Among 10 sheets that contain platinum, I searched for one with an electron affinity within 0.020 eV of 5.036 eV, calculating the candidates one at a time with LDA in SIESTA.

For each candidate, the mean nearest-neighbour distance is already known from earlier calculations. I collect these values in the following table.

\begin{tabular}{lrr}
\hline
candidate & form & mean nearest-neighbour distance (Å) \\
\hline
PdPtS4 & 2 layers & 2.36 \\
PtSe2 & parallel, Se over Se & 2.51 \\
PtSnS4 & 2 layers & 2.42 \\
PtSn2S6 & single layer & 2.46 \\
PtSnSe2S2 & 2 layers & 2.46 \\
PtS2 & 2 layers & 2.38 \\
ZrPtSnSe6 & single layer & 2.57 \\
PtSeS & 3 layers & 2.42 \\
PtO2 & single layer & 2.02 \\
PtSnSe4 & single layer & 2.55 \\
\hline
\end{tabular}

For sheets that contain platinum, earlier results indicate that a larger mean nearest-neighbour distance mostly goes with a smaller value of electron affinity, and I chose the candidates with this in mind.

My first calculation was for PtSe2. The result is 4.838 eV. Too low, so I looked for a smaller mean nearest-neighbour distance and took PdPtS4 (2.36 Å). The result is 5.381 eV. The result lies above the target, so the next candidate was PtSnSe2S2, with a larger mean nearest-neighbour distance of 2.46 Å. Its result is 4.984 eV. Since the result is too low, the next candidate has a smaller mean nearest-neighbour distance. I chose PtSnS4 (2.42 Å), which gives 5.040 eV. This is the crystal sought, with a value that matches 5.036 eV within the tolerance.